Calculations with MACE-MPA-0 in MACE 0.3.16 are used to find which of 12 crystals of space group R3m has an elastic constant C11 of 136.5 GPa to within 10.0 GPa, treating one candidate at a time. Values of the volume per atom from earlier calculations are available for all candidates and are collected below.

```
candidate	volume per atom (Å³)
AlGaPN	15.892
NaScPBr	24.159
In4BiSbP2	31.964
AlGaHgO4	11.820
GdAgS2	26.618
Ti2Co7Mo4	12.739
Si8SnC	19.791
NbWSiC	13.400
HfVCN	10.544
TaNi3CuW	12.692
Ga4BSb2As3	23.722
AlInP2	23.552
```

The choice of the next candidate is guided by earlier results for crystals of space group R3m, in which a larger volume per atom is mostly accompanied by a lower elastic constant C11.

The first calculation concerns AlGaHgO4. Its elastic constant C11 comes out at 208.7 GPa. Because the result lies above the target, the choice falls on a crystal with a larger volume per atom, namely AlGaPN (15.892 Å³). The calculated value is 144.6 GPa. With this result inside the tolerance, the search identifies this crystal as the one sought.